Among 15 crystals of three elements, I looked for one with a density of 3.9 g/cm³, within 0.2 g/cm³. I calculated the density with PBEsol in GPAW, one candidate at a time. For all candidates the mean atomic mass was known beforehand, as listed here.

| candidate | structure | mean atomic mass (u) |
|---|---|---|
| Na3SbS4 | I-43m | 39.87 |
| BeCo2Ge | Heusler | 49.88 |
| Hg4SiS6 | Cc | 92.98 |
| ZnFeTe2 | P-3m1 | 94.11 |
| ScZnAu6 | P4/mmm | 161.52 |
| Zr3C2N | P6_322 | 51.95 |
| Sc3NiSi3 | C2/m | 39.69 |
| MgZnS2 | P4/mmm | 38.45 |
| SrSb2O6 | P-31m | 47.46 |
| Hg4SeS3 | Pm | 122.19 |
| V2Cd2O7 | Fd-3m | 39.88 |
| SbTe3H | R-3 | 101.11 |
| InCuO2 | P6_3/mmc | 52.59 |
| TaWSi4 | Cmmm | 79.52 |
| PbSeO3 | P2_1/m | 66.83 |

For crystals of three elements, the earlier data suggest a pattern: the mean atomic mass and the density mostly rise together. So when I needed a higher density, I looked at candidates with a higher mean atomic mass.

The search began with SbTe3H, which gave a density of 6.8 g/cm³. That is too high, so I moved to a crystal with a lower mean atomic mass: PbSeO3, at 66.83 u. It gave 7.1 g/cm³. PbSeO3 did not follow the rule of thumb: its result moved away from the target. So the mean atomic mass is only part of the picture, and the search continued. To bring the value down, I turned to a crystal with a lower mean atomic mass. That was Sc3NiSi3, at 39.69 u, which gave 4.0 g/cm³. Since this result is within the tolerance, I stopped here. This is the crystal the search was for.